**Screening crystals of space group R-3m for a target density**

Which of these 10 crystals of space group R-3m has a density of 8.617 g/cm³, within 0.300 g/cm³? I calculated the density one candidate at a time with PBE in VASP.

For reference, the mean atomic mass of each candidate, known beforehand:

| candidate | mean atomic mass (u) |
|---|---|
| Zr2Zn2N3 | 50.75 |
| PdB3 | 34.71 |
| SnAs2 | 89.52 |
| Sc2BP3 | 32.27 |
| NaH | 12.00 |
| TiSb2N3 | 55.57 |
| Hf2Si3N | 75.87 |
| BaRe | 161.77 |
| Be3Te2S | 52.38 |
| Na2Al | 24.32 |

For crystals of space group R-3m, previous results show the density is mostly higher where the mean atomic mass is higher. We use this to pick the next candidate.

1. First candidate: PdB3. Its density comes out at 6.310 g/cm³.
2. The result is below the target, so the next candidate should have a higher mean atomic mass. Hf2Si3N has 75.87 u and comes out at 8.501 g/cm³.

So this crystal is the one, and no further candidates need checking.